Which of 10 films with (0001) faces has a surface energy of 0.7 J/m², within 0.1 J/m²? We calculate the surface energy for one candidate at a time, with PET-OMat-S in UPET. Earlier calculations have already provided the mean nearest-neighbour distance of every candidate:

```
candidate	crystal structure	film	mean nearest-neighbour distance (Å)
In3Ni2(0001)	P-3m1	10.7 Å	2.65
Zr3CN(0001)	R-3	10.5 Å	2.21
NbSi2(0001)	P6_222	6.6 Å	2.57
NiIr2(0001)	CdI2 type	12.8 Å	2.56
Al3Ni2(0001)	R-3m	9.9 Å	2.50
LiZn3(0001)	P6_3/mmc	6.6 Å	2.74
Au(0001)	hcp	9.6 Å	2.92
W4Mo(0001)	R-3m	4.6 Å	2.51
GaFe3(0001)	P6_3/mmc	6.2 Å	2.53
Na3Sb(0001)	P6_3/mmc	9.5 Å	3.12
```

The choice is guided by earlier results for films with (0001) faces: there, a larger mean nearest-neighbour distance mostly means a lower surface energy. Starting with GaFe3(0001), we obtain a surface energy of 1.8 J/m². This is too high, so next is a crystal with a larger mean nearest-neighbour distance: LiZn3(0001), with 2.74 Å. It gives 0.7 J/m². That matches the target of 0.7 J/m², so this crystal is the one sought. The search ends after two runs.